In this section, 10 crystals that contain nitrogen were searched for one with a formation energy of −1.9591 eV/atom to within 0.0500 eV/atom. The runs were made one after another with LDA in CP2K. Earlier calculations had already given the volume per atom for every candidate. These values are collected below.

```
candidate,volume per atom (Å³)
ScIn2BN4 (Cm),12.233
YSc2AlN4 (C2/m),11.085
Sc6AlInN8 (C2/m),10.766
YIn7N8 (P4/mmm),12.615
Sc4AlN5 (R-3m),10.322
Sc6GaInN8 (C2/m),10.914
ScGa2InN4 (P-42m),12.805
Y2Sc2AlInN6 (P2/m),11.839
Y2AlBN4 (Pmm2),11.934
Mg3ZnSi2Ge2N8 (P1),10.839
```

Among crystals that contain nitrogen, a larger volume per atom had mostly gone with a higher formation energy in earlier results. The choice of candidates followed this trend. The search began with Sc4AlN5, which gave −2.2190 eV/atom. The value lay below the target. The next candidate therefore had a larger volume per atom: Sc6AlInN8, with 10.766 Å³, which gave −1.9487 eV/atom. This result met the target of −1.9591 eV/atom within the tolerance, so the crystal sought had been identified after two runs.